Setting strain along [0001] under uniaxial stress so that CdSnP2 (R3m) has the wanted mean nearest-neighbour distance

Which strain along [0001] under uniaxial stress gives CdSnP2 (R3m) a mean nearest-neighbour distance of 2.506 Å, within 0.001 Å? Each run is a PBEsol calculation in VASP. The available settings are -1.5, -0.75, 0, +0.75 and +1.5 %, and no runs can be made at other values.

Initial setting -0.75 % gives 2.497 Å.
The value so far is too low. Since stretching a crystal usually moves its atoms apart, the next setting is 0 %, which gives 2.501 Å.
The last two points put the target near +0.94 % on a straight line. Run at +0.75 %, the nearest available, gives 2.503 Å.
From a linear estimate, the target lies at about +1.87 %. Running the nearest setting, +1.5 %: 2.506 Å.
That lies close enough to the target of 2.506 Å, and the search stops here after four runs.